The question is at which pressure the volume per atom of WSnTe4 (P3m1) reaches 27.3 Å³, within 0.1 Å³. Calculations with rev-vdW-DF2 in VASP 6.6.1 are used to answer it. The accessible settings are limited to 0, 1.5, 3 and 4.5 GPa, and the answer is therefore confined to these values.

Starting at 0 GPa, the calculation yielded 28.5 Å³. Since the value so far is too high and pressure lowers the volume per atom, the search continued with 3 GPa. This run gave 26.4 Å³.

A straight line through the last two runs reaches the target at about 1.7 GPa. The nearest available setting, 1.5 GPa, gave 27.3 Å³. This result falls within the accepted tolerance around the target of 27.3 Å³. No further setting was tested.